**Search among crystals that contain lithium for a target formation energy**

The task is to find which of 14 crystals that contain lithium has a formation energy of -2.48 eV/atom, within 0.09 eV/atom. The formation energy is calculated for one candidate at a time, with PBEsol in VASP 6.6.1. Previous calculations provide the mean nearest-neighbour distance of all candidates. The table below lists them.

| candidate | structure | mean nearest-neighbour distance (Å) |
|---|---|---|
| Li3Nb2Ir3B | R3m | 2.164 |
| LiFeNi3AgO8 | R3m | 1.917 |
| Li2HCl | R-3m | 2.289 |
| BaLi2MgAsPO8 | P3 | 1.796 |
| LiNO3 | R-3c | 1.435 |
| Li2Ag4GeSn | P4/mmm | 2.751 |
| LiTi2AlO6 | Pmm2 | 1.794 |
| Li2BrCl | Imma | 2.598 |
| LiSbBr2F2 | Pmn2_1 | 2.231 |
| LiGaNiCl6 | P-31c | 2.391 |
| Li8ZrO6 | R-3 | 1.929 |
| Li3VO4 | Pnma | 1.800 |
| LiPbN | P4_2/mmc | 2.128 |
| Li2AlIn | Heusler | 2.795 |

Among crystals that contain lithium, a larger mean nearest-neighbour distance mostly goes with a higher formation energy. The search uses this to pick candidates. The first run is for LiTi2AlO6. It gives -2.76 eV/atom. The target is higher than this. A larger mean nearest-neighbour distance is needed. LiFeNi3AgO8, with 1.917 Å, yields -1.03 eV/atom. By a straight line through the last two points, the target lies near a mean nearest-neighbour distance of 1.814 Å. Of the candidates left, Li3VO4 is closest, with 1.800 Å. It yields -2.43 eV/atom. The tolerance is met. The search ends after three runs.